Search over biaxial strain in the (001) plane for a target band gap in MgZnO2 (I-42d)

Sought here is the biaxial strain in the (001) plane at which MgZnO2 (I-42d) attains a band gap of 3.722 eV, within 0.006 eV, as calculated with HSE06 in VASP. Geometries come from an earlier relaxation with PBEsol. Runs are restricted to -0.75, 0, +0.75 and +1.5 %, and no intermediate settings can be computed.

The first run, at +1.5 %, gives 3.642 eV. A value that is too low, from a first run at an extreme setting, leaves settings on one side only. Next in line was +0.75 %, which gave 3.681 eV. Drawing a straight line through the last two results puts the target near −0.04 %, so the next run is at 0 %. It gives 3.724 eV. The target of 3.722 eV is met within the tolerance, and no further runs are needed.